At what biaxial strain in the (0001) plane does the density of Y2GaInO6 (P-6m2) reach 5.638 g/cm³, to within 0.007 g/cm³? We answer this with calculations using PET-OMAD-S in UPET 0.3.1. Only the settings 0, +1, +2 and +3 % are open to calculation, so the search proceeds over this list alone.

The first run, at 0 %, gives 5.774 g/cm³. At this stage the value is too high. It is known that stretching a crystal usually lowers its density, and so the setting +2 % should bring the value closer to the target. The run gives 5.678 g/cm³. Drawing a straight line through the last two results, we expect the target near +2.8 %. We therefore run at +3 %, the closest setting available, and obtain 5.635 g/cm³. This meets the target: at +3 % the value is 5.635 g/cm³, after three runs in all.